A series of LDA calculations with GPAW was used to identify the share of B replaced by In at which the volume per atom of BN (zinc blende) comes to 6.6 Å³, within 0.4 Å³. Calculations are available only at the following settings: 0, 25, 50, 75 and 100 %.

The search started at 0 % with a result of 5.7 Å³.
The first run used the extreme setting and returned a value that was too low. This left settings on a single side of it, of which 25 % was tried next. The result was 7.8 Å³.
Between the neighbouring settings 0 % and 25 %, the computed values enclose the target of 6.6 Å³, yet both lie outside the tolerance. The best available result is therefore that of 0 %, 5.7 Å³. On linear interpolation, the target would be reached at approximately 11 %.